**Matching a wanted mean nearest-neighbour distance among crystals of space group Pm**

Here the question is which crystal among 14 crystals of space group Pm reaches a mean nearest-neighbour distance of 1.84 Å, within 0.03 Å. We calculate the mean nearest-neighbour distance candidate by candidate with PBEsol in VASP 6.6.1.

We can use the mean atomic mass, which is already known for all candidates, and which the table below lists.

```
candidate	mean atomic mass (u)
PtSn3Te2Se3S3	95
Pb8TeSe3S4	134
Ni3Pt3Si5Ge	81
Sc2In3B3N8	36
Si6GeSn	45
Si2GeSn3N8	43
Ga6Sb3AsP2	77
MgZn3Te2Se2	79
Y3Sc6GaN10	37
Zr2NiPtSi4	69
In3Ag5O4	79
Ni4Hg3Si3	92
Pt3SnTe2Se3S3	108
ZnCd7Te4Se2S2	99
```

Among crystals of space group Pm, earlier results show that the mean nearest-neighbour distance is mostly larger when the mean atomic mass is higher, which gives us a sensible order in which to test the candidates.

The first candidate is Ni3Pt3Si5Ge, and the calculation gives 2.40 Å.

The result lies above the target. Following the rule of thumb, we pick a crystal whose mean atomic mass is lower, namely Sc2In3B3N8 (36 u), and obtain 1.79 Å.

Because the value is below the target, we look for a higher mean atomic mass and take Si2GeSn3N8 (43 u). Its result is 1.84 Å.

This is the crystal we wanted, found after three runs.